To find the pressure that brings the minimum direct gap of Li2CN2 (I4/mmm) to 5.75 eV within 0.01 eV, runs with PBE0 in VASP 6.6.1 are made at several settings. Structural relaxation preceded these calculations and was done with PBEsol. Runs could be performed at 0, 3, 6 and 9 GPa and at no other settings.

The search begins at 0 GPa, which gives 5.66 eV. With the first run placed at the extreme end of the range and its result too low, the search could only move in one direction. 6 GPa was therefore tried next, giving 5.82 eV. A straight line through the last two runs reaches the target at about 3.4 GPa. The nearest available setting is 3 GPa, which gives 5.74 eV. Since this is within the tolerance of the target value, the search was complete after three runs.